For AgPN2 (I-42d), we search for the pressure that brings the volume per atom to 10.676 Å³ within 0.030 Å³. Each run is an LDA calculation in CP2K. Only the settings 0, 4, 8, 12 and 16 GPa can be computed, and the search is restricted to these values.

A first run at 4 GPa yields 10.474 Å³.

The result so far is too low, and pressure lowers the volume per atom. On that basis the search continues with 0 GPa, which returns 10.664 Å³.

This meets the target of 10.676 Å³ within the tolerance, so no further runs are needed.